This study addressed the share of In replaced by Ga required for a volume per atom of 20.050 Å³ in InP (zinc blende), within 0.300 Å³. The volume per atom was calculated with PET-MAD-S 1.6+D3(BJ) using UPET 0.3.1. Only the settings 0, 25, 50, 75 and 100 % were available for the calculations.

We started at 50 % and obtained 22.541 Å³. The value so far was too high, so a second calculation was performed at 0 % to determine the direction. This gave 25.357 Å³. A linear estimate from the last two runs placed the target near 94 %. The run at 100 %, the closest available setting, yielded 19.919 Å³. This met the target of 20.050 Å³ within the tolerance, completing the search after three runs.